# Biaxial strain in the (001) plane as a route to a target in-plane stress in GeSnN2 (Ima2)

For GeSnN2 (Ima2), the aim is an in-plane stress of 2.07 GPa, within 0.20 GPa, and the biaxial strain in the (001) plane needed for it is sought through calculations with PBE in VASP 6.6.1. Runs could be performed at -1, -0.5, +0.5 and +1 % and at no other settings.

At +0.5 %, the first run yields 1.08 GPa. Here the value was too low, and more stretching needs more tensile stress. The next setting chosen on that basis was +1 %, giving 2.11 GPa. The result falls within the tolerance, which concluded the search.